# Selecting a crystal from crystals of three elements by its Young's modulus

The question in this part is which of 10 crystals of three elements has a Young's modulus of 48 GPa, within 9 GPa, where the Young's modulus is calculated for one candidate at a time with PET-OMAD-S in UPET.

For each of the candidates, the mean nearest-neighbour distance had already been calculated previously, and the values are listed below.

| candidate | structure | mean nearest-neighbour distance (Å) |
|---|---|---|
| LiPd2Sn | Heusler | 2.7058 |
| Sc4SeN3 | Pm-3m | 2.3732 |
| Mg3Cu2Ag3 | C222 | 2.7434 |
| Ga2BAs3 | P3m1 | 2.2577 |
| Al2InAs3 | I-4m2 | 2.4926 |
| SrCa3F8 | Pm-3m | 2.3723 |
| ZrNbB4 | P6/mmm | 2.0251 |
| KYTe2 | R-3m | 3.1666 |
| TiGaNi2 | Heusler | 2.5167 |
| NiPt3Si8 | Pm-3m | 2.3936 |

Earlier results for crystals of three elements show that those with a larger mean nearest-neighbour distance mostly have a lower Young's modulus, and this trend was used to guide the choice of candidates.

Starting with SrCa3F8, the Young's modulus comes out as 106 GPa. The value is above the target, so the search moves to a candidate with a larger mean nearest-neighbour distance. This is TiGaNi2, whose mean nearest-neighbour distance is 2.5167 Å, and it gives 137 GPa. This does not fit the rule of thumb, since the result for TiGaNi2 is further from the target, which means that more than the mean nearest-neighbour distance is involved, and the search continues. Because the last result is too high, Mg3Cu2Ag3 was taken next, as its mean nearest-neighbour distance of 2.7434 Å is larger, and the calculation gives 78 GPa. The result is too high, which points to a larger mean nearest-neighbour distance. The next candidate is therefore KYTe2, with a mean nearest-neighbour distance of 3.1666 Å, and it gives 44 GPa. This meets the target of 48 GPa within the tolerance, so the search ends with this crystal after four runs.